This search covers 9 crystals with the fluorite structure. It looks for a shear modulus of 46 GPa, within 2 GPa. Each run is a PBE calculation in VASP 6.6.1 for a single candidate. Input data: the formation energy of each candidate, from earlier calculations.

```
candidate,formation energy (eV/atom)
CaF2,-3.93
BaF2,-3.87
CeO2,-3.47
NiSi2,-0.35
TiAl2,0.24
CdF2,-2.18
NiPt2,0.21
LiGa2,-0.03
MgF2,-3.39
```

For crystals with the fluorite structure, earlier results link the formation energy to the shear modulus. A higher formation energy mostly means a lower shear modulus. Candidates are chosen accordingly.

CeO2 is calculated first. It gives 71 GPa. The last result is too high. A crystal with a higher formation energy is next. This is NiSi2, with a formation energy of −0.35 eV/atom. It gives 47 GPa. This crystal is the one sought. The search ends after two runs.